Finding a target elastic constant C12 among crystals of space group P-6m2 that contain carbon

The goal is an elastic constant C12 of 58 GPa, within 8 GPa. The candidates are 13 crystals of space group P-6m2 that contain carbon. We calculate them one after the other with MACE-MPA-0, using MACE. We already know the mean nearest-neighbour distance of every candidate from earlier calculations:

```
candidate  mean nearest-neighbour distance (Å)
Li6CS                                    2.195
ZrTa6SiC4                                2.304
TiNb4C2N3                                2.226
Zr6AlSiC4                                2.405
Zr4ZnPbC2                                2.500
Ta6AlSiC4                                2.280
ZrHfCN                                   2.305
HfTa8AlC6                                2.293
VW4C5                                    2.171
Nb2W3C2N3                                2.188
Nb4VC2N3                                 2.202
Ca3TiAs2C                                2.628
Li6SeC                                   2.232
```

For crystals of space group P-6m2 that contain carbon, earlier results show that a larger mean nearest-neighbour distance mostly goes with a lower elastic constant C12. We use this to pick the next candidate. For ZrHfCN, the first candidate, the elastic constant C12 is 159 GPa. The value is above the target. So the next crystal should have a larger mean nearest-neighbour distance. Zr4ZnPbC2 has 2.500 Å, and it gives 93 GPa. From the last two points, a straight line suggests a mean nearest-neighbour distance near 2.603 Å. We take Ca3TiAs2C, which has 2.628 Å. The result is 63 GPa. This matches the target of 58 GPa. The search ends here.